For Zn3CdS4 (P3m1), we searched for the strain along [1-100] under uniaxial stress at which the transverse strain equals −0.722 % to within 0.070 %, using PET-OMat-S as implemented in UPET 0.3.1. The setting can take only the values -2.4, -1.2, +1.2 and +2.4 %, and no other values were available for the calculations.

We started at +1.2 %, which gives −0.348 %.

Our value is too high. We know that a crystal that is stretched in one direction usually shrinks across it, so the next setting to try is +2.4 %, and it yields −0.685 %.

That result lies within the tolerance, so the search stops after two runs.